Aim: find the share of B replaced by Al at which BP (zinc blende) has a maximum zone-centre vibration frequency of 425 cm⁻¹, within 20 cm⁻¹. The runs use PBEsol in VASP. For reference, the available settings are 0, 25, 50, 75 and 100 %, and no others.

A first calculation at 25 % comes out at 698 cm⁻¹. That is too high, and one run does not show which way to go, so a second run is made at 0 %. It gives 810 cm⁻¹. Drawing a straight line through the last two points puts the target near 86 %. We run the nearest available setting, 75 %, and get 581 cm⁻¹. The value moved towards the target without reaching it, so we go further, to 100 %, and get 434 cm⁻¹. That is within the tolerance of the target, so the search stops here after four runs.